# Finding the biaxial strain in the (0001) plane that gives MoSeS (P-6m2) a target maximum zone-centre phonon frequency without LO shift

The aim of this search is to find the biaxial strain in the (0001) plane at which the maximum zone-centre phonon frequency without LO shift of MoSeS (P-6m2) reaches 463.2 cm⁻¹, within 0.6 cm⁻¹. Each run is a PBE+D3(BJ) calculation in VASP. Only the settings -2.4, -1.6, -0.8 and 0 % can be computed.

The search starts at −2.4 %, where the result is 466.6 cm⁻¹.

Because the first run was made at an extreme setting and came out too high, every remaining choice lies on one side of it. The workflow therefore moves to −1.6 %, and this run returns 463.1 cm⁻¹.

This meets the target: at −1.6 %, the result is 463.1 cm⁻¹. In total, two runs were needed.

From an interpolation between the calculated runs, the value of exactly 463.2 cm⁻¹ corresponds to about −1.623 %.